The task was to find which of 11 crystals that contain tungsten had a minimum direct gap of 0.32 eV, within 0.03 eV. The minimum direct gap was calculated with rVV10 in the unnamed code for one candidate at a time.

For each candidate, the formation energy was known from earlier calculations. The values were as follows.

| candidate | structure | formation energy (eV/atom) |
|---|---|---|
| WMoSeS3 | Pm | -0.8352 |
| W2Mo3Se7S3 | Cm | -0.6636 |
| WSeS | P-6m2 | -0.6673 |
| WMo3Se12 | Pm | -0.0731 |
| WMoSe4 | Pmma | -0.5287 |
| WSeS | R3m | -0.6723 |
| WMoSe3S | P3m1 | -0.6148 |
| WSe2 | R3m | -0.4585 |
| WMoO6 | P2_1/m | -2.1745 |
| WMo3Te8 | Pmm2 | -0.1285 |
| W2MoS6 | P3m1 | -0.9229 |

Earlier results for crystals that contain tungsten showed that those with a higher formation energy mostly had a smaller minimum direct gap, and this was used to guide the choice of candidates. The search began with WMo3Te8. Its minimum direct gap came out as 0.81 eV. Because the result was too high, the search turned to a higher formation energy. WMo3Se12, with a formation energy of -0.0731 eV/atom, gave 0.33 eV. Since this was close enough to 0.32 eV, this crystal was the one looked for and the search ended after two runs.